This report tracks a search for the strain along [1-100] under uniaxial stress that brings the volume per atom of MgZn3O4 (R3m) to 11.911 Å³ within 0.004 Å³, using PBEsol in VASP. Only the settings 0, +1, +2 and +3 % are available for runs.

Run 1 at 0 % gives 11.851 Å³. So far the result is too low, and stretching a crystal usually gives it more volume. The search therefore moves to +1 %, giving 11.881 Å³. The last two runs, joined by a straight line, point to about +2.0 %. The nearest setting available is +2 %, which gives 11.912 Å³. This is close enough to the target, and the search ends after three runs.